Using GPAW 26.7.0 at the HSE06@PBE level, we looked for a crystal among 11 crystals that contain selenium whose band gap is 0.428 eV, within 0.100 eV, one calculation at a time. The crystal structures had been relaxed beforehand with PBEsol.

The table lists the known mean atomic mass of every candidate.

| candidate | structure | mean atomic mass (u) |
|---|---|---|
| MgGa2Se2S2 | C2 | 55.1 |
| SnSeS | Imma | 76.6 |
| Li2SeO4 | Cmcm | 22.4 |
| Pb2TeSe | Pmc2_1 | 155.2 |
| ZnPb4SeS4 | Cm | 110.1 |
| Ca4As2Se | P-6m2 | 55.6 |
| Sn6SeS5 | P-3m1 | 79.3 |
| Pb3SeS2 | P31m | 127.4 |
| KNaSe | Pnma | 47.0 |
| K2Ag2TeSe | P4mm | 83.4 |
| Zn4Te3Se | Pm | 90.4 |

The choice is guided by earlier results for crystals that contain selenium: in these, a higher mean atomic mass usually comes with a smaller band gap. Starting with MgGa2Se2S2, we obtain 3.238 eV. Above the target, hence a higher mean atomic mass: Pb3SeS2, with 127.4 u, gives 1.667 eV. That is too high, so next is a crystal with a higher mean atomic mass: Pb2TeSe, at 155.2 u. It gives 0.458 eV. This meets the target of 0.428 eV, so it is the crystal in question.